## Biaxial strain in the (001) plane as a handle on the band gap of HfSiO4 (Cmmm)

For HfSiO4 (Cmmm), the task is to tune the biaxial strain in the (001) plane until the band gap is 1.546 eV to within 0.009 eV. The calculations were done with LDA in FLEUR MaX-R8.1. Structural relaxation was done separately, with PBE, before any of these values were calculated. Runs are limited to -1.2, 0, +1.2 and +2.4 %, and no other settings are available.

I started at 0 % and got 1.651 eV. The value is above the target, but a single run doesn't show the direction. A second run at +2.4 % gives 1.542 eV.

That's within the tolerance, so the search is done. Between the calculated settings, interpolation puts exactly 1.546 eV at around +2.31 %.